The band gap was to come to 0.53 eV, within 0.03 eV, for one of 9 crystals of space group Cm. The candidates were calculated singly with PBE+D3 in VASP. These calculations used structures relaxed previously with PBE+D3(BJ). The mean atomic mass of each candidate was already known and is listed below.

\begin{tabular}{lr}
\hline
candidate & mean atomic mass (u) \\
\hline
Ga8Se7S & 71.4 \\
MgSn3O4 & 55.6 \\
Sn4Se3S5 & 72.7 \\
In3Se2S & 89.1 \\
Bi4AsTe3SeBr & 145.3 \\
In6Se5S & 93.0 \\
BiSbS3 & 85.4 \\
BiSbSe3 & 113.5 \\
In3TeSeS & 97.2 \\
\hline
\end{tabular}

The choice was guided by earlier results for crystals of space group Cm, in which a higher mean atomic mass mostly went with a smaller band gap.

The search began with In3TeSeS, which gave 0.37 eV.

Since the value fell short of the target, BiSbS3, with its lower mean atomic mass of 85.4 u, was taken next, giving 0.61 eV.

By a straight line through the last two points, the target lay at a mean atomic mass of about 89.3 u. Among the remaining candidates In3Se2S was nearest (89.1 u) and gave 0.47 eV.

No untried candidate was found with a mean atomic mass between 85.4 u and 89.1 u, the range in which the results and the search rule placed the wanted crystal. The nearest value recorded was 0.47 eV, for In3Se2S. The search was closed at that point.